The question: at which share of Se replaced by S does the volume per atom of Tl3AsSe3 (R3m) reach 29.32 Å³, within 0.10 Å³? Calculations with r2SCAN in VASP answer it. Runs are available only at 0, 33.3, 66.7 and 100 %.

The starting point is 0 %. There the value is 30.10 Å³.

The search starts at the edge of the range of settings. That first value is already too high. So every remaining candidate lies on one side. Next comes 33.3 %. The result is 29.37 Å³.

This meets the target within the tolerance. The search took two runs.